Among 11 crystals that contain mercury, I searched for a maximum zone-centre phonon frequency without LO shift of 185 cm⁻¹ within 20 cm⁻¹, running SevenNet-l3i5 in SevenNet for one candidate at a time.

For reference, here is the volume per atom of every candidate, taken from earlier calculations:

```
candidate           structure  volume per atom (Å³)
Zn5Hg2TeS6                R3m                  23.4
HgGeH6                  Fm-3m                  11.6
HgGeO3                    R32                  12.2
Mg2Hg2OF6                Pmmn                  13.5
Hg3PbTe2Se2                Pm                  36.3
KHgCl3       cubic perovskite                  30.5
MgCd2Hg3Se6              P3m1                  29.9
MgHgS2                    R3m                  25.1
Mn4Hg2TeSe5              P3m1                  28.5
HgSiO3                    R32                  11.0
HgPbS2                   R-3m                  24.3
```

The choice is guided by earlier results for crystals that contain mercury, where a larger volume per atom mostly came with a lower maximum zone-centre phonon frequency without LO shift. Starting with HgPbS2, the maximum zone-centre phonon frequency without LO shift comes out as 239 cm⁻¹. Since the value is too high, a larger volume per atom is needed. MgHgS2, with 25.1 Å³, gives 301 cm⁻¹. The rule of thumb fails for MgHgS2: its result is further from the target, so volume per atom is not all that counts. Since the value is too high, a larger volume per atom is needed. Mn4Hg2TeSe5, with 28.5 Å³, gives 184 cm⁻¹. Within tolerance: Mn4Hg2TeSe5 gives 184 cm⁻¹. Total: three runs.